For MgTiO3 (P4mm), we vary the pressure until the volume per atom matches 11.02 Å³ to within 0.07 Å³, calculated with LDA in ABINIT. Runs can be carried out only at 0, 5, 10 and 15 GPa, with no intermediate settings.

The first run, at 0 GPa, gives 11.69 Å³. The value obtained so far is too high. It is known that pressure lowers the volume per atom, so the search moves to 10 GPa and obtains 10.64 Å³. Drawing a straight line through the last two results points to about 6.4 GPa. The run at 5 GPa, closest to this, gives 11.05 Å³. This value falls inside the tolerance, which concludes the search.